This page records a search for the pressure that gives Si7GeC6 (Cm) a density of 3.500 g/cm³, within 0.008 g/cm³. All runs were made with PBEsol in GPAW. Only the settings 0, 2, 4 and 8 GPa can be used for the runs.

The first run is made at 8 GPa, and 3.573 g/cm³ is obtained. Because pressure raises the density, a value that is too high indicates on which side the next setting should lie. The setting 4 GPa was taken and yielded 3.495 g/cm³. This result is accepted, as it falls within the tolerance of the target. The search required two runs.